Screening crystals that contain magnesium by Debye temperature

Which of 11 crystals that contain magnesium reaches a Debye temperature of 465.48 K, within 20.00 K, is settled by calculation. With PBEsol in VASP, the candidates are treated one at a time. The table below gives the mean atomic mass of each candidate, which is known beforehand.

```
candidate     structure  mean atomic mass (u)
MgGeSbAs     I2_12_12_1                    73
SrCaMg2O8           P-1                    25
MgSiN2            I-42d                    20
Mg3Zn2CdSe6        P3m1                    66
CsKMg2F6          Fm-3m                    33
Mg3ZnSe4             Cm                    57
Mg2SnS3           P-3m1                    44
Mg2TeSe             R3m                    64
MgCd2SeS2          P3m1                    65
Ca3MgGe2          Pn-3m                    48
MgTi3B8          P6/mmm                    21
```

For crystals that contain magnesium, previous results indicate that the mean atomic mass and the Debye temperature tend to move in opposite directions, those with a higher mean atomic mass mostly having a lower Debye temperature. We use this to pick candidates. For Mg3Zn2CdSe6, the first candidate, the calculation gives a Debye temperature of 229.20 K. To bring the value up, we move to a lower mean atomic mass and take Ca3MgGe2, at 48 u. The calculation gives 284.03 K. The value falls short, so we pick CsKMg2F6, whose mean atomic mass is lower at 33 u. It yields 455.86 K. Since the result is within the tolerance, the search has found its crystal.